Among 15 crystals that contain hafnium, a crystal is sought whose formation energy is −1.7399 eV/atom, to within 0.1000 eV/atom. For this purpose the formation energy is calculated candidate by candidate with LDA using SIESTA. From earlier calculations, the mean nearest-neighbour distance is known for each of the candidates. The table below gives these values.

| candidate | structure | mean nearest-neighbour distance (Å) |
|---|---|---|
| Sr2HfSnO6 | C2/m | 2.13 |
| HfNb3Si4 | Pm | 2.50 |
| HfSnO4 | P-4m2 | 2.04 |
| ZrHfN2 | P4/mmm | 2.25 |
| Zr2HfWSi4 | Pm | 2.53 |
| HfPbO3 | cubic perovskite | 2.21 |
| HfTiB2 | P2_1/m | 2.11 |
| HfTi3O8 | C2/m | 1.94 |
| Hf2CN | C2/m | 2.25 |
| Hf3Ta3Ge2C4 | P3m1 | 2.14 |
| HfNb3 | P-6m2 | 2.87 |
| HfSnS4 | C2/m | 2.53 |
| ZrHf2TiS8 | P2/m | 2.47 |
| HfPtSnSe6 | P3m1 | 2.63 |
| Hf2Nb3N5 | I4/mmm | 2.18 |

The selection makes use of the observation, from earlier results for crystals that contain hafnium, that a larger mean nearest-neighbour distance is mostly accompanied by a higher formation energy.

The first candidate is ZrHfN2, for which a formation energy of −2.4093 eV/atom is obtained. To raise the result, a crystal with a larger mean nearest-neighbour distance is required, and ZrHf2TiS8, with 2.47 Å, is selected. It gives −1.7499 eV/atom. This crystal is therefore the one that was sought, and the search ends.